Worked exercise: using PET-OMat-S in UPET 0.3.1, determine the biaxial strain in the (001) plane for which the mean nearest-neighbour distance of Cd4TeSeS2 (Cm) equals 2.625 Å to within 0.001 Å. Runs are available at -3, -2, -1 and 0 % only, so the answer must be sought among these settings.

The opening run is made at -2 %, and it returns 2.617 Å. As the current value is too low and stretching a crystal usually moves its atoms apart, the search moves to 0 %. This gives 2.633 Å.

A straight line through the last two runs reaches the target at about -1.0 %. The nearest available setting is -1 %, which gives 2.625 Å. This meets the target of 2.625 Å within the tolerance, and the search ends after three runs.